In this exercise, the volume per atom of 11 crystals that contain tin is calculated candidate by candidate with PBEsol in VASP, until one is found at 13.5 Å³ within 0.6 Å³. We have at our disposal the mean atomic mass of each candidate, listed in the table below.

```
candidate   structure  mean atomic mass (u)
ZnSnSbAs          P-4                  95.2
AuSn             Cmmm                 157.8
Ba3SrSn2O8         Cm                  61.8
ZnSnS2           R-3m                  62.1
CdSnO2         P2_1/m                  65.8
Mn3SnC          Pm-3m                  59.1
KScSn2O6         Amm2                  41.7
Li4ZnAg2Sn        R3m                  53.4
RbSn3        P6_3/mmc                 110.4
SnF3            Fm-3m                  43.9
Ge3SnTe4         R-3m                 105.9
```

For crystals that contain tin, earlier results indicate that the volume per atom is mostly larger where the mean atomic mass is higher. The choice of candidate is guided accordingly.

For Li4ZnAg2Sn, the first candidate, the volume per atom is found to be 16.0 Å³. The result exceeds the target. We therefore turn to KScSn2O6, whose mean atomic mass is lower at 41.7 u, and obtain 13.3 Å³. This meets the requirement, and the search is complete after two runs.